## A search among crystals that contain nitrogen for a given elastic constant C33

A search was undertaken among 14 crystals that contain nitrogen for an elastic constant C33 of 246.0 GPa, within 20.0 GPa. Candidates are treated individually, with SevenNet-l3i5 in SevenNet 0.13.0.

Earlier calculations provide the volume per atom for every candidate, as set out in the following table.

| candidate | structure | volume per atom (Å³) |
|---|---|---|
| V4CrN5 | I4/m | 8.813 |
| Ti2NbN3 | P-3m1 | 10.074 |
| TaNbN | P3m1 | 13.748 |
| HfWN2 | P-6m2 | 11.276 |
| BN | wurtzite | 5.965 |
| Sc2CuSiN4 | P-6m2 | 11.433 |
| Sc2AlN3 | P-3m1 | 10.452 |
| TaMo2N3 | P-3m1 | 10.691 |
| Ti2GaN | R3m | 13.110 |
| TiWCN | R3m | 10.172 |
| Cu2BrN | P-4m2 | 16.868 |
| Al4SeCN2 | I-42m | 13.222 |
| TaCrN2 | P-3m1 | 9.689 |
| Hf3Si3N8 | R3 | 11.697 |

The choice among the candidates draws on earlier results for crystals that contain nitrogen, in which those with a larger volume per atom mostly have a lower elastic constant C33.

The first candidate is TiWCN, whose elastic constant C33 comes out as 464.0 GPa. Because the result is too high, a candidate with a larger volume per atom followed, namely Al4SeCN2 with 13.222 Å³. The calculated value is 198.2 GPa. A straight line through the last two results places the target at a volume per atom of about 12.674 Å³. Of the remaining candidates, Ti2GaN comes nearest, at 13.110 Å³, and it gave 278.9 GPa. The search has concluded without a match. On the basis of the results so far and the rule that guided the search, the wanted crystal should have a volume per atom between 13.110 Å³ and 13.222 Å³, but none of the untried candidates falls in that interval. The closest result was that of Ti2GaN, at 278.9 GPa.